Search among crystals that contain lead for a specified transverse speed of sound

Target: a transverse speed of sound of 1.908 km/s, within 0.050 km/s, among 11 crystals that contain lead. Each candidate is calculated in turn with PBEsol in VASP 6.6.1. Each candidate's mean atomic mass is available beforehand, as listed here.

```
candidate         structure  mean atomic mass (u)
CaHf2PbO6            P4/mmm                  70.0
SnPbTe2              P4/mmm                 145.3
BaPbSe2              P4/mmm                 125.6
Pb2TeS                 R-3m                 143.5
Si5Pb                  P3m1                  57.9
Pb5Te4Se               R-3m                 162.5
LaSn2Pb              P4/mmm                 145.9
MoPbO3     cubic perovskite                  70.2
Ba3PbTe4              Pm-3m                 141.2
ZrPbN2                 R-3m                  81.6
La2ZrPbO6               R-3                  67.2
```

Guided by earlier results for crystals that contain lead, where a higher mean atomic mass mostly came with a lower transverse speed of sound, the search picks candidates accordingly.

A first calculation for La2ZrPbO6 returns 2.540 km/s. Too high. Moving to a higher mean atomic mass, the next candidate is BaPbSe2 (125.6 u), which gives 1.863 km/s. At 1.863 km/s, BaPbSe2 satisfies the target in two runs.